At which biaxial strain in the (100) plane does the mean nearest-neighbour distance of Si9GeC4 (Cm) reach 1.9518 Å, within 0.0008 Å? Calculations with PET-MAD-S 1.6 in UPET answer this. Calculations can be run only at the settings 0, +0.5, +1 and +1.5 %, so the answer has to be taken from among these values.

The search starts at 0 %, with a result of 1.9458 Å. It is known that stretching a crystal usually moves its atoms apart. As the value obtained so far is too low, the search moves to +1 %, and the result there is 1.9568 Å.

A straight line through the last two runs reaches the target at about +0.55 %. The nearest available setting is +0.5 %, which gives 1.9514 Å. This is within the tolerance of the target, so the search ends after three runs.